Which strain along [0001] under uniaxial stress gives B2SbAs (R3m) the density I want

To find the strain along [0001] under uniaxial stress at which the density of B2SbAs (R3m) comes to 5.82 g/cm³, give or take 0.01 g/cm³, I did a series of PBEsol runs in Quantum ESPRESSO. Runs are possible at -3, -1.5, 0, +1.5 and +3 % and at no other settings.

Starting at 0 %, I get 5.75 g/cm³.

The result so far is too low. Since stretching a crystal usually lowers its density, I moved to -3 %, which gives 5.88 g/cm³.

Drawing a straight line through the last two results puts the target near -1.6 %. So next is -1.5 %, giving 5.82 g/cm³.

This lies within the tolerance, which ends the search after three runs.